The biaxial strain in the (001) plane at which the strain normal to the plane of Cu3AgBr4 (P-43m) reaches 1.673 %, within 0.300 %, is sought. It is determined by calculations with PBE in VASP 6.6.1. Only the settings -2, -1, +1 and +2 % can be used for runs.

At +2 %, a value of -3.066 % is obtained. Because a crystal that is stretched in a plane usually gets thinner across it, a value that is too low indicates on which side the search should continue. Accordingly, +1 % is tried next, and -1.523 % is obtained. On a straight line through the last two results the target lies near -1.1 %. This is approximated by -1 %, which gives 1.544 %. The tolerance is met, and no further runs are needed. In all, three runs were made.